The question here is which pressure brings the mean nearest-neighbour distance of ZrH2 (I4/mmm) to 2.07 Å within 0.01 Å, and we address it with PBEsol in VASP. Because the runs could be performed only at 0, 4, 8 and 12 GPa, the search for the wanted value is restricted to these settings.

The first run, at 8 GPa, gives 2.03 Å.

The value so far was too low. Because pressure usually brings the atoms closer together, the next run used 4 GPa, which gave 2.05 Å.

Following a linear estimate of about 0.0 GPa from the last two runs, we take the closest available setting, 0 GPa, which gives 2.07 Å.

The value is therefore acceptable, and the search concludes after three runs in total.